## Selecting among crystals of space group Pm-3m that contain boron by density of states near the Fermi level

Target: a density of states near the Fermi level of 0.80 states/eV per atom, within 0.03 states/eV per atom. Candidates: 8 crystals of space group Pm-3m that contain boron. Method: MS2 in VASP, one crystal per run. From earlier calculations, the mean nearest-neighbour distance of each candidate is already known:

```
candidate  mean nearest-neighbour distance (Å)
Hf4BC3                                  2.3266
LaB6                                    1.8502
Sc3TlB                                  2.5342
Ti3AlB                                  2.3035
YRh3B                                   2.2568
Sc3PbB                                  2.5343
La3AlB                                  2.8532
Sc3InB                                  2.5361
```

Among crystals of space group Pm-3m that contain boron, a larger mean nearest-neighbour distance has mostly gone with a higher density of states near the Fermi level in earlier results, and this guides which candidate to try next.

The calculation for LaB6, our first candidate, returns 0.13 states/eV per atom.

The result falls short, so we pick Sc3TlB, with a larger mean nearest-neighbour distance of 2.5342 Å. Its result is 0.79 states/eV per atom.

That meets the requirement, and this crystal is the one the search was after. The search took two runs.